## Locating a target density for ZrHfTi2O8 (C222) by scanning the biaxial strain in the (001) plane

The target is a density of 5.265 g/cm³ (within 0.007 g/cm³) for ZrHfTi2O8 (C222). Calculations with PET-OMat-S in UPET locate the required biaxial strain in the (001) plane. We considered exclusively the values -1.5, -0.75, 0, +0.75 and +1.5 %.

At 0 %, the initial calculation yields 5.236 g/cm³. Because stretching a crystal usually lowers its density, a result that is too low points to −0.75 % as the next setting. This run gives 5.269 g/cm³. Since this matches the target of 5.265 g/cm³ within the tolerance, no further runs are needed. By interpolation, a value of exactly 5.265 g/cm³ lies at about −0.659 %.